At which strain along [111] under uniaxial stress does the uniaxial stress of BP (zinc blende) reach 6.58 GPa, within 0.90 GPa? We answer this with PBEsol calculations in ABINIT 10.8.3. The choice is restricted to the settings -2.4, -1.2, +1.2 and +2.4 %, since runs are possible at these values only.

A first calculation at -1.2 % yields -5.07 GPa. So far the value is too low. Since more stretching needs more tensile stress, the next run moves to the side that this points to, with +1.2 %, and gives 4.82 GPa. That moved toward the target without reaching it, so the next run goes further, to +2.4 %, and gives 9.37 GPa. Between +1.2 % and +2.4 %, which sit next to each other among the available settings, the result crosses the target of 6.58 GPa. Neither one falls within the tolerance, though, so the search stops without a match. +1.2 % comes closest with 4.82 GPa, and a straight line between the two would hit the target near +1.7 %.